# Search for the pressure that gives NiSi2 (fluorite) a target entropy at 298 K

The question is at which pressure the entropy at 298 K of NiSi2 (fluorite) reaches 21.7 J/(K·mol of atoms), within 0.1 J/(K·mol of atoms). Calculations with PBEsol in Quantum ESPRESSO 7.5 answer it. The set of accessible settings is limited to 0, 4, 8, 12 and 16 GPa.

The first setting is 8 GPa. It yields 20.1 J/(K·mol of atoms).

The result lies below the target. The direction of change is not yet known. A second run follows at 16 GPa. It gives 18.9 J/(K·mol of atoms).

Drawing a straight line through the last two runs puts the target at about -2.7 GPa. The run is made at 0 GPa, as close as possible. It gives 21.7 J/(K·mol of atoms).

The target of 21.7 J/(K·mol of atoms) is met within the tolerance. The search stops here.